Locating a target lattice parameter a among crystals with the rock-salt structure

Calculations with PBE+D4 in CP2K 2026.2, made for one candidate at a time, are to find which of 10 crystals with the rock-salt structure has a lattice parameter a of 6.0935 Å, within 0.0800 Å. The mean atomic mass of each candidate is already known and is listed below.

| candidate | mean atomic mass (u) |
|---|---|
| AgBr | 93.89 |
| GaS | 50.89 |
| LaSb | 130.34 |
| RbH | 43.24 |
| KF | 29.05 |
| InN | 64.41 |
| LiF | 12.97 |
| LaAs | 106.92 |
| AgI | 117.39 |
| LiH | 3.97 |

Since earlier results for crystals with the rock-salt structure mostly pair a higher mean atomic mass with a larger lattice parameter a, the candidates are chosen accordingly.

1. The search starts with LiF, which gives 4.0533 Å.
2. The result is too low. The next candidate therefore has a higher mean atomic mass: AgI, at 117.39 u, which gives 6.0576 Å.

With this result the search is complete after two runs, and this crystal is the one sought.